At which pressure does the lattice parameter b of HfMoO5 (C2) come to 4.87 Å, to within 0.01 Å? Calculations with PET-MAD-S 1.6 in UPET are used to find out. Runs are limited to 0, 2, 4 and 8 GPa.

Run 1 at 0 GPa gives 4.90 Å. Given that the present value is too high and that pressure usually shortens the lattice parameters, the appropriate next setting is 2 GPa. It gives 4.87 Å. The result is within the tolerance, so no further runs are needed. Total: two runs.